## Identification among crystals that contain zinc of a crystal with a given minimum direct gap

The question addressed here is which of 16 crystals that contain zinc reaches a minimum direct gap of 1.599 eV, with a tolerance of 0.100 eV. It is answered by calculating the minimum direct gap with PBE in GPAW, candidate by candidate. The following table lists the mean nearest-neighbour distance of the candidates, taken from previous calculations.

```
candidate,structure,mean nearest-neighbour distance (Å)
MgZn2Te3,P3m1,2.702
Ca2MgZn3O6,R3,2.027
ZnS,P4_2/mnm,2.331
Zn5Hg3S8,P3m1,2.393
ZnPbS2,R3m,2.488
ZnSe,P6_3mc,2.481
Mg5ZnO6,C2/m,2.124
ZnCd2Te2Se,P3m1,2.666
Mn2ZnCdSe4,Pm,2.517
Zn3SnO4,P3m1,2.034
MgZn2CdS4,P3m1,2.397
Ba2ZnMoO6,Fm-3m,2.152
Zn2CdTeSe2,P3m1,2.561
Zn2InCuSe4,I-42m,2.478
MgZn2Te3,I-4m2,2.703
Ba2ZnB6O12,R-3,1.531
```

Among crystals that contain zinc, earlier results indicate that a larger mean nearest-neighbour distance mostly goes with a smaller minimum direct gap. The choice of candidates follows this trend.

The initial calculation, for Zn2InCuSe4, returns 0.199 eV. With the value too low, Ba2ZnMoO6 is chosen next for its smaller mean nearest-neighbour distance of 2.152 Å. The calculation returns 2.300 eV. From the last two results, a linear estimate suggests a mean nearest-neighbour distance of about 2.261 Å. The nearest candidate still available is ZnS, with a mean nearest-neighbour distance of 2.331 Å. It returns 2.159 eV. That is too high, so the next candidate has a larger mean nearest-neighbour distance: MgZn2CdS4, at 2.397 Å. It gives 1.591 eV. This crystal therefore meets the target of 1.599 eV within the tolerance and is the one sought.